The task is to pick, from 8 crystals that contain magnesium, one with an elastic constant C13 of 34.4 GPa, allowing 3.0 GPa either way. The elastic constant C13 of each candidate is calculated with WC in SIESTA 5.4.2, one at a time.

The table below lists the volume per atom for each candidate, taken from earlier calculations.

| candidate | structure | volume per atom (Å³) |
|---|---|---|
| MgTe | NiAs type | 26.50 |
| MgSnN2 | R-3m | 11.55 |
| MgZnO2 | P-4m2 | 12.00 |
| MgHgPb2As4 | I-4 | 30.07 |
| MgZn | P4/mmm | 17.08 |
| MgCdO2 | P-4m2 | 14.14 |
| MgCu2 | P6/mmm | 13.91 |
| MgHgS2 | P-4m2 | 24.43 |

Among crystals that contain magnesium, earlier results show that the elastic constant C13 is mostly lower when the volume per atom is larger. This guided which candidate we tried.

We start with MgZn. Its elastic constant C13 is 51.3 GPa.

That is too high. The next candidate should have a larger volume per atom, so we choose MgHgS2, with 24.43 Å³, and obtain 51.0 GPa.

This is too high, so we next take a crystal with a larger volume per atom: MgTe, whose volume per atom is 26.50 Å³. It gives 28.4 GPa.

At this point the search comes to an end. The rule and the results so far call for a volume per atom between 24.43 Å³ and 26.50 Å³, but every candidate still untried lies outside that range. The closest value obtained was 28.4 GPa, for MgTe.